The target is a maximum zone-centre phonon frequency without LO shift of 125.5 cm⁻¹ within 30.0 cm⁻¹. Candidates are 11 crystals that contain strontium, calculated successively with r2SCAN in VASP 6.6.1. Earlier calculations give the mean nearest-neighbour distance of each candidate:

\begin{tabular}{lrr}
\hline
candidate & structure & mean nearest-neighbour distance (Å) \\
\hline
SrAuO2 & P4/mmm & 2.265 \\
SrHgO2 & R-3m & 2.119 \\
SrTi2SnO6 & P4mm & 2.009 \\
Sr2ZrO4 & I4/mmm & 2.172 \\
SrCd & CsCl type & 3.500 \\
SrC2 & I4/mmm & 1.763 \\
SrZrN2 & R-3m & 2.370 \\
Sr2AuAs & Heusler & 3.298 \\
SrLaAlO4 & I4mm & 2.088 \\
SrO2 & I4/mmm & 1.865 \\
BaSrZr2O6 & R3m & 2.243 \\
\hline
\end{tabular}

Earlier results show that crystals that contain strontium with a larger mean nearest-neighbour distance mostly have a lower maximum zone-centre phonon frequency without LO shift. The selection follows this trend. The calculation begins with SrAuO2 and yields 549.3 cm⁻¹. The result exceeds the target. Next is SrZrN2, with a larger mean nearest-neighbour distance of 2.370 Å, which yields 598.4 cm⁻¹. SrZrN2 departs from the expected trend, moving away from the target. Factors beyond the mean nearest-neighbour distance matter, and the search continues. Since the value lies above the target, we turn to Sr2AuAs, whose mean nearest-neighbour distance is larger at 3.298 Å. It gives 126.6 cm⁻¹. This crystal is the one sought, and the search ends.